At what share of Pd replaced by Pt does the formation energy of LaPd5 (P6/mmm) reach −0.7303 eV/atom, to within 0.0090 eV/atom? In this example we answer that question with PBEsol calculations in the unnamed code. You cannot pick any setting you like, though. A run can be carried out at 0, 40, 60, 80 and 100 % only.

We begin at 0 %, which gives −0.5469 eV/atom. Our first run sat at one end of the range of settings, and the value it gave was too high. The only way forward is towards the other end, so we try 60 % next and obtain −0.6500 eV/atom.

That step was in the right direction but fell short, so we continue to 80 %, which gives −0.6928 eV/atom. The last two runs define a straight line, which crosses the target near 98 %. The closest setting on offer is 100 %. It gives −0.7347 eV/atom. That falls within the tolerance, and the search is complete.

Here, in order, is the full list of runs that we have just worked through.

| share replaced (%) | formation energy (eV/atom) |
|---|---|
| 0 | −0.5469 |
| 60 | −0.6500 |
| 80 | −0.6928 |
| 100 | −0.7347 |